The task is to find, among 12 films with (010) faces, one with an electron affinity of 3.56 eV within 0.05 eV. Each candidate is calculated in turn with PBE in SIESTA.

Earlier calculations give the following values of band gap for the candidates.

| candidate | crystal structure | film | band gap (eV) |
|---|---|---|---|
| Si3GeSn2(010) | Cm | 8.2 Å, H-capped | 0.99 |
| BiSb3Te4Se2(010) | Cm | 6.3 Å | 0.17 |
| Si2Ge3Sn(010) | Imm2 | 12.3 Å, H-capped | 0.69 |
| Ag2S(010) | Cmcm | 7.4 Å | 1.96 |
| Pb3TeSeS(010) | Imm2 | 6.3 Å | 1.34 |
| LiAg3Br4(010) | C2/m | 8.2 Å | 2.21 |
| ZrO2(010) | P2_1/c | 13.1 Å | 2.34 |
| YTaPb2O6(010) | Amm2 | 9.3 Å | 2.48 |
| Ga3AsP2(010) | Imm2 | 5.9 Å | 0.31 |
| Mg2ZnCdO4(010) | Amm2 | 16.0 Å | 0.98 |
| ZrSiN2O(010) | Cc | 11.5 Å | 2.53 |
| Al2B2PN3(010) | Cm | 4.0 Å | 0.67 |

Earlier results for films with (010) faces show that those with a larger band gap mostly have a smaller electron affinity. This guides the choice of the next candidate.

1. Candidate one, Ga3AsP2(010), has an electron affinity of 4.70 eV.
2. The result lies above the target, so Si3GeSn2(010), whose band gap is larger at 0.99 eV, is tried. It gives 3.54 eV.

Here the crystal meets the target of 3.56 eV, and no further candidates need checking.